The aim is to find the biaxial strain in the (010) plane at which CoCuAg2 (P2/m) has a strain normal to the plane of 1.56 %, to within 0.20 %. The runs use EAM in LAMMPS. Keep in mind that runs are restricted to -1.6, -0.8, +0.8 and +1.6 %.

We start at -0.8 % and get 0.80 %.

So far the result is too low. We know that a crystal that is stretched in a plane usually gets thinner across it. That points to -1.6 %, which gives 1.66 %. This meets the target, and we stop.